## Crystals that contain germanium: selection by effective electron mass

One of 13 crystals that contain germanium is to be found whose effective electron mass is 0.21 mₑ, to within 0.01 mₑ. LDA calculations in SIESTA treat one candidate at a time. Before these calculations, each structure was relaxed with PBE.

Earlier calculations give the band gap of each candidate:

\begin{tabular}{lr}
\hline
candidate & band gap (eV) \\
\hline
Zn3GeO4 (P3m1) & 0.6 \\
Hf2SiGeO8 (Pmmm) & 1.0 \\
Si6GeSnO16 (C2/m) & 2.9 \\
Si2Ge3 (R3m) & 0.3 \\
ZnGeO3 (R-3) & 2.1 \\
Zn5GeO6 (P3m1) & 0.4 \\
HfCd2GeO6 (R3) & 1.8 \\
Ga2Ge2O7 (C2/c) & 2.2 \\
Sr2ZrGeO6 (Fm-3m) & 3.8 \\
Si2GeO6 (C2) & 4.2 \\
Zr2SiGeO8 (Pmmm) & 0.8 \\
MgZnGe2O6 (Pmc2\_1) & 2.1 \\
HfSi2GeO8 (I-4m2) & 1.0 \\
\hline
\end{tabular}

Guide: among crystals that contain germanium, earlier results link a larger band gap with a larger effective electron mass in most cases. The first candidate is Si6GeSnO16. Its effective electron mass comes out as 0.45 mₑ. The result is above the target. A smaller band gap is needed, so Zn3GeO4 (0.6 eV) comes next and gives 0.25 mₑ. The value exceeds the target, so the choice moves to a smaller band gap. Si2Ge3 (0.3 eV) gives 0.05 mₑ. By a straight line through the last two points, the target lies near a band gap of 0.5 eV. Zn5GeO6, with 0.4 eV, comes closest and gives 0.21 mₑ. With this result the target 0.21 mₑ is met, and this crystal is the answer.